### Finding the right band gap among crystals that contain indium

Which of 10 crystals that contain indium has a band gap of 0.61 eV, to within 0.04 eV? To find out, the band gap is calculated for one candidate at a time with AM05 in SIESTA 5.4.2. Each structure had first been relaxed with r2SCAN, a separate method from that used for the calculations themselves. The candidates and their known values of mean atomic mass are these:

| candidate | mean atomic mass (u) |
|---|---|
| YInCo2 (Pmma) | 80.40 |
| In2Sn3O6 (I4/mmm) | 61.98 |
| Ga2In4As3P3 (Cm) | 76.37 |
| In4CuAg (I422) | 105.12 |
| Ga2InAsP2 (Cc) | 65.19 |
| In3As2P (Pmm2) | 87.55 |
| InCu6Bi (Pmm2) | 88.13 |
| In4GeSb2Se (I-42m) | 106.80 |
| In2Ge3O6 (I4/mmm) | 49.41 |
| In2Pb3O6 (I4/mmm) | 86.11 |

Among crystals that contain indium, a higher mean atomic mass has usually gone together with a smaller band gap. That pattern steers the search.

We start with In4CuAg, which gives 0.00 eV.

That is too low, so the next candidate should have a lower mean atomic mass: YInCo2, with 80.40 u. It gives 0.00 eV.

The result falls short, pointing to a crystal with a lower mean atomic mass. We take In2Sn3O6, at 61.98 u, and obtain 0.31 eV.

To bring the value up, the next choice has a lower mean atomic mass: In2Ge3O6, at 49.41 u, giving 0.61 eV.

This is the crystal being sought, so the search ends here.